**Picking a crystal with a set electron affinity from films with (001) faces**

Here the task is to pick, out of 12 films with (001) faces, one whose electron affinity is 0.770 eV, within 0.100 eV. Each candidate is run separately with WC in Quantum ESPRESSO. All calculations start from structures already relaxed with PBEsol.

Based on earlier calculations, the candidates have the following band gap:

```
candidate	crystal structure	film	band gap (eV)
HfO2(001)	rutile	9.6 Å	3.970
Ba2PbO4(001)	I4/mmm	19.9 Å	1.326
MgWO4(001)	P2/c	9.9 Å	3.202
GeO2(001)	–	7 Å, Ge at the surface	0.588
Si(001)	diamond	5.4 Å, H-capped	1.908
SiGe2H(001)	–	10 Å, H-capped, H at the surface	0.828
TiO2(001)	I4_1/amd	12.0 Å	1.409
SiGe2Br(001)	–	10 Å, H-capped, Br at the surface	0.588
YNbO4(001)	P2/c	10.5 Å	3.508
ZrO2(001)	P2_1/c	10.4 Å	3.558
ZrTiO4(001)	P2/c	10.2 Å	2.315
RbF(001)	rock salt	16.8 Å	4.981
```

Among films with (001) faces, a larger band gap mostly goes with a smaller electron affinity, at least in earlier results. That is a useful guide here.

The first candidate is SiGe2H(001), and its electron affinity comes out as 3.732 eV.

To bring the value down, HfO2(001) is next, as its band gap is larger (3.970 eV). The result is 2.038 eV.

That is too high, so a crystal with a larger band gap comes next: RbF(001), whose band gap is 4.981 eV. It gives 0.752 eV.

It falls within the tolerance, so the crystal has been found.